For TaCr2WP4 (Amm2), the question is which pressure gives a lattice parameter c of 10.8998 Å within 0.0100 Å. Each run is a rev-vdW-DF2 calculation in CP2K 2026.2. Calculations are available only at 0, 3, 6 and 9 GPa.

At 3 GPa, the starting point, the result is 10.9914 Å.

The current result is too high, and pressure usually shortens the lattice parameters. The search therefore moves to 9 GPa. This gives 10.8694 Å.

The results at 3 GPa and 9 GPa enclose the target, so the search continues at 6 GPa, with 10.9287 Å.

The target of 10.8998 Å lies between the results for 6 GPa and 9 GPa, which are neighbouring settings, but neither result is within the tolerance. The closest is 6 GPa, with 10.9287 Å. A straight line between the two results reaches the target at about 7.5 GPa.